Which of 12 crystals that contain titanium reaches a bulk modulus of 156.9 GPa, within 4.0 GPa? We compute candidates one by one using PET-OMat-S in UPET 0.3.1.

The formation energies of the candidates come from earlier calculations and are listed below.

```
candidate            formation energy (eV/atom)
HfTi3C3N (R3m)                          -1.1358
HfTiNb2Si4 (Pm)                         -0.6958
HfTi2CrN4 (Cmmm)                        -1.4308
Ti2ZnSn (Pmmm)                          -0.2477
Ti2CoNiSi2 (P2_1/m)                     -0.8193
Ti3WSi2Ge2 (Pm)                         -0.3270
Ti2NiRuSi2 (P2_1/m)                     -0.8112
Ti2CuW (P4/mmm)                         -0.0719
TiCoRuMo (Pmmm)                         -0.1197
Ti3Co3SiGe2 (P-6)                       -0.6570
TiTaCu2 (P4/mmm)                         0.0545
TiAl2Ru3 (P-3m1)                        -0.7138
```

Earlier results for crystals that contain titanium show that those with a higher formation energy mostly have a lower bulk modulus. This guides the choice of candidates.

1. We start with TiCoRuMo and get 199.5 GPa.
2. We need a lower value and turn to TiTaCu2, with a higher formation energy of 0.0545 eV/atom. It returns 156.5 GPa.

This crystal is the one the search looks for, so it stops here.